Using PBEsol+DMFT in w2dynamics, we look for a crystal with a Sommerfeld coefficient of 2.05 mJ/(K²·mol of atoms), within 0.10 mJ/(K²·mol of atoms), among 10 crystals of the NiAs type. The candidates are calculated one by one. Before these calculations, all structures were relaxed with PBEsol. The DMFT results are for the paramagnetic state at 600 K. The following table shows the quasiparticle mass enhancement for all candidates, known from earlier calculations.

| candidate | mass enhancement |
|---|---|
| NiSe | 1.468 |
| NiTe | 1.331 |
| NbS | 1.117 |
| FeSe | 3.241 |
| TiSe | 1.292 |
| MoAs | 1.140 |
| MoP | 1.114 |
| FeS | 1.626 |
| MoC | 1.088 |
| NiS | 1.462 |

We pick candidates with one trend in mind. In earlier results for crystals of the NiAs type, a larger quasiparticle mass enhancement mostly came with a larger Sommerfeld coefficient. For NbS, our first candidate, the calculation gives 1.76 mJ/(K²·mol of atoms). We need a higher result, which points to a larger quasiparticle mass enhancement. MoAs, with 1.140, gives 1.51 mJ/(K²·mol of atoms). This goes against the rule of thumb: MoAs takes us further from the target. Clearly the quasiparticle mass enhancement is not the only factor, and the search goes on. Since we are below the target, we move to a larger quasiparticle mass enhancement and try TiSe, with a quasiparticle mass enhancement of 1.292. This gives 1.86 mJ/(K²·mol of atoms). The last two results, joined by a straight line, point to a quasiparticle mass enhancement of about 1.375. Among those left, NiTe is closest at 1.331. It gives 1.64 mJ/(K²·mol of atoms). NiTe does not follow the rule of thumb and moves us away from the target. The quasiparticle mass enhancement is only a rough guide, so we carry on. We need a higher result, which points to a larger quasiparticle mass enhancement. NiS, with 1.462, gives 2.00 mJ/(K²·mol of atoms). The result is within the tolerance, and this crystal is the one the search was after.